Target shear modulus: a search across crystals that contain tellurium

This section describes how I searched 11 crystals that contain tellurium for a shear modulus of 11 GPa (within 1 GPa), computing the shear modulus for each candidate in turn with PBEsol in VASP. For reference, the candidates and their volume per atom, known from earlier calculations, are:

| candidate | structure | volume per atom (Å³) |
|---|---|---|
| Hg3PbTe4 | Pm-3m | 28.7 |
| LuTeF | R-3m | 22.6 |
| Mg3PtTe2Se2 | Pmmm | 22.3 |
| Zn3Te2Se | I-4m2 | 26.0 |
| Ba2WTeO8 | I-4 | 16.5 |
| Hg4Te3Se | P-43m | 33.2 |
| RbInTe2 | I4/mcm | 35.3 |
| Mg2Zn4Te3S3 | Cm | 24.8 |
| ZnCd3Te2SeS | Cm | 28.6 |
| Zn2CdHg2Te5 | Imm2 | 31.8 |
| NaIn3Sb2Te2 | P-4m2 | 36.4 |

Among crystals that contain tellurium, a larger volume per atom has mostly gone with a lower shear modulus in earlier results, and I chose candidates accordingly. The first candidate is ZnCd3Te2SeS, whose shear modulus comes out as 17 GPa. Because this is too high, I picked Hg4Te3Se next, with a larger volume per atom (33.2 Å³). The calculation yields 14 GPa. The value is above the target. Moving to a larger volume per atom, I calculated RbInTe2, whose volume per atom is 35.3 Å³, and found 11 GPa. With this result, the crystal meets the target value 11 GPa, and no further candidates were needed.